The aim is to find the thickness of a film with (010) faces at which TiMo2 (Fmmm) has a density of states near the Fermi level of 1.334 states/eV per atom (tolerance 0.020 states/eV per atom). Calculations were run with PBE in VASP. The available settings are limited to 4.6, 6.9, 9.1 and 11.4 Å.

Run 1 is at 9.1 Å and gives 1.098 states/eV per atom. The result is under the target, but one run alone gives no direction. At 4.6 Å, the value is 1.575 states/eV per atom. Since the results at 4.6 Å and 9.1 Å bracket the target, the next run is at 6.9 Å, which gives 1.335 states/eV per atom. The result falls within the tolerance, which completes the search.